Which of 12 crystals that contain copper has a formation energy of -0.5187 eV/atom, within 0.0200 eV/atom? To answer this, candidates are calculated one after another with PBEsol in VASP.

For every candidate, the mean atomic mass is known beforehand, as shown below.

| candidate | mean atomic mass (u) |
|---|---|
| LuYCu6 (R-3m) | 80.6 |
| Cu2PtRh (R3m) | 106.3 |
| InCuAsCl (I2_12_12_1) | 72.2 |
| Ti3Ta2CuRh4 (P4mm) | 98.1 |
| NiCu2Sn (P2_1/m) | 76.1 |
| Al4NiCu2Ir (Pmm2) | 60.7 |
| CuAgHg (Imma) | 124.0 |
| Ni3Cu3Ag2Pd4 (P3m1) | 84.0 |
| ZnCu2SnSeS3 (P1) | 60.8 |
| Cu3AsSe4 (P-43m) | 72.7 |
| Cu2SeBr (R3m) | 71.5 |
| ZrCu2Sb2 (P-3m1) | 92.4 |

Among crystals that contain copper, a higher mean atomic mass has mostly come with a higher formation energy in earlier results. The search used this to decide which candidate to try. The first calculation, for ZrCu2Sb2, gives -0.2415 eV/atom. Because this is too high, we move to a lower mean atomic mass and calculate Cu2SeBr, whose mean atomic mass is 71.5 u. This gives -0.2425 eV/atom. Since the value is too high, the next candidate is Al4NiCu2Ir, with a lower mean atomic mass of 60.7 u. Its result is -0.5138 eV/atom. The search stopped here, since this crystal gives the required value within the tolerance.